The thickness of a film with (100) faces is to be found at which ZrGe (Pnma) has a work function of 2.816 eV, within 0.004 eV. Calculations are done with PBEsol in Quantum ESPRESSO. Only the settings 3.5, 7, 10.5 and 14 Å can be used for runs.

The search begins at 14 Å, which gives 2.807 eV. The result from the first run, made at one end of the settings, is too low. The search is thus confined to one side, and 7 Å follows. The value obtained is 2.835 eV. The target is enclosed by the runs at 7 Å and 14 Å, so 10.5 Å is run next and gives 2.817 eV. With this, the target of 2.816 eV is matched within the tolerance. The search ends here.